## Identification of a crystal with a specified mean nearest-neighbour distance among crystals that contain indium

The objective was a mean nearest-neighbour distance of 2.2635 Å, within 0.0500 Å, from one of 13 crystals that contain indium. Candidates were calculated one after another in UPET with PET-OMat-S.

The mean atomic mass of each candidate was already known and is listed below.

| candidate | structure | mean atomic mass (u) |
|---|---|---|
| Ga3InN4 | Pc | 47.50 |
| AlInTe3 | P6_3/mmc | 104.92 |
| GaInAs2 | P4/mmm | 83.60 |
| La2GaIn | P4/mmm | 115.59 |
| AlGaInBiSb4 | Aem2 | 113.44 |
| Sr3Hf3In2C2 | P-4m2 | 105.20 |
| Ga3In3Sb2N4 | P3m1 | 71.10 |
| In3SbP2 | Imm2 | 88.03 |
| InP3 | R-3m | 51.94 |
| Al2Ga5InSb2P6 | Fmm2 | 59.17 |
| ScAl4InN6 | Cm | 29.31 |
| AlIn4Sb2N3 | R3m | 77.18 |
| ErYInCd | F-43m | 120.85 |

Among crystals that contain indium, earlier data showed mean atomic mass and mean nearest-neighbour distance mostly rising together: a higher mean atomic mass usually meant a larger mean nearest-neighbour distance. Candidates were picked accordingly.

The initial candidate, Ga3InN4, yielded a mean nearest-neighbour distance of 1.9867 Å.

With the result too low, the search moved to a higher mean atomic mass: Ga3In3Sb2N4 (71.10 u), which gave 2.2758 Å.

The result met the target of 2.2635 Å within the tolerance, so this was the crystal being sought.